I want the thickness of a hydrogen-capped film with (100) faces at which Ge (P4_32_12) has an electron affinity of 3.581 eV, to within 0.002 eV. To find it, I run HSE06 calculations in VASP 6.6.1. All structures were first relaxed with r2SCAN, and I used them as they were. The settings available to me are 5.9, 8.9, 11.9 and 14.8 Å, and nothing in between.

The first run, at 14.8 Å, gives 3.617 eV.

Starting from the extreme setting gave a value that is too high, so I move inward to 8.9 Å. The result is 3.578 eV.

Since the results at 8.9 Å and 14.8 Å bracket the target, I run next at 11.9 Å, between the two, and get 3.582 eV.

This is within the tolerance, so the search ends here after three runs.